The aim is to find the pressure at which RbCl (rock salt) has an entropy at 298 K of 46.4 J/(K·mol of atoms), within 0.2 J/(K·mol of atoms). The runs use PBEsol in VASP 6.6.1. Runs can be made at 0, 0.5, 1 and 2 GPa only.

A first calculation at 0 GPa yields 47.6 J/(K·mol of atoms). A result that is too high at an extreme setting leaves settings on one side only. The search therefore continued with 0.5 GPa. This run gave 46.5 J/(K·mol of atoms). The result lies within the tolerance. No further runs were needed.